Among 10 crystals that contain bismuth, one with a formation energy of -2.08 eV/atom (tolerance 0.08 eV/atom) is wanted. Candidates are calculated singly with PBEsol in Quantum ESPRESSO.

For each candidate, the volume per atom is already known from previous calculations:

| candidate | structure | volume per atom (Å³) |
|---|---|---|
| Ga2InBiO6 | R3 | 11.53 |
| Rb5Sr2Bi3 | I4/mmm | 46.17 |
| Ta2PbBi2O9 | I4/mmm | 13.37 |
| Nb3Bi | Pm-3n | 18.75 |
| BiVO4 | I4_1/a | 12.58 |
| Mg6Bi3Sb | Cm | 27.08 |
| PtBi2 | I4/mmm | 24.32 |
| GeBiSbTe4 | I-4m2 | 31.47 |
| Ba2CaBiN | P4/mmm | 29.96 |
| Na2VBiO6 | R3 | 12.85 |

Among crystals that contain bismuth, a larger volume per atom has mostly gone with a higher formation energy in earlier results. The search uses this to pick candidates.

For Ba2CaBiN, the first candidate, the calculated formation energy is -0.87 eV/atom.

Since the value is too high, we choose Ta2PbBi2O9, whose volume per atom is smaller at 13.37 Å³. The result is -2.12 eV/atom.

With this result, the sought crystal is found and the search is complete.